Choice of shear strain between [100] and [001] to reach a specified mean nearest-neighbour distance for Ni4CuAgSn2 (P4/mmm)

The aim is to find the shear strain between [100] and [001] at which the mean nearest-neighbour distance of Ni4CuAgSn2 (P4/mmm) reaches 2.590 Å, to within 0.001 Å. This is answered with PBE calculations in VASP 6.6.1. It should be borne in mind that the workflow permits runs at 0, +0.75, +1.5 and +2.25 % alone.

Run one is made at 0 % and gives 2.616 Å. Next is +1.5 %, which gives 2.599 Å. It was chosen because the first run, at an extreme of the range, gave a value above the target, so only one side of the range was left to search. The last two points, joined by a straight line, meet the target at around +2.29 %. Taking the nearest available setting, +2.25 %, the result is 2.590 Å. That lies within tolerance of the target of 2.590 Å, and the search stops after three runs.